The target is an effective hole mass of 0.82 mₑ, with a tolerance of 0.03 mₑ, and the candidates are 10 crystals that contain aluminium. Their effective hole mass is calculated individually with PBE in GPAW. All calculations use structures relaxed beforehand with PBEsol. For each candidate, the table below gives the band gap obtained in previous calculations.

| candidate | structure | band gap (eV) |
|---|---|---|
| Al4GaAs5 | Imm2 | 1.45 |
| Al5InAs6 | Pmm2 | 1.29 |
| Al4GaAsP4 | I-4 | 1.56 |
| AlGaInSb3 | Cm | 0.35 |
| Al2In3SbAs4 | Cm | 0.34 |
| Al7GaN8 | P3m1 | 3.61 |
| LaLuAl2O6 | I-42m | 3.90 |
| Al3GaInAs5 | Cm | 0.99 |
| ZnAl2GeN4 | Pm | 1.57 |
| Al3AsP2 | I-4m2 | 1.48 |

The selection relies on a trend found earlier for crystals that contain aluminium: a larger band gap mostly accompanies a larger effective hole mass. The first calculation, for Al3AsP2, yields an effective hole mass of 0.31 mₑ. Since the value is too low, the search moves to a larger band gap and takes LaLuAl2O6 (3.90 eV), which yields 1.06 mₑ. This is too high, so a crystal with a smaller band gap is taken next: Al7GaN8, with a band gap of 3.61 eV. It gives 0.81 mₑ. Since this crystal matches the target of 0.82 mₑ, the search concludes with it.